We ask at which share of Ga replaced by In the Debye temperature of GaSb (zinc blende) reaches 233 K, within 3 K, and answer with PBEsol calculations in VASP. Runs are available at 0, 25, 50, 75 and 100 % and at no other setting.

Our first run uses 75 % and returns 205 K. The result is too low. One point does not fix the direction, so we test 50 %, which yields 218 K. A straight line through the last two runs reaches the target at about 21 %. The nearest available setting, 25 %, gives 233 K. The result lies within the tolerance, which ends the search after three runs.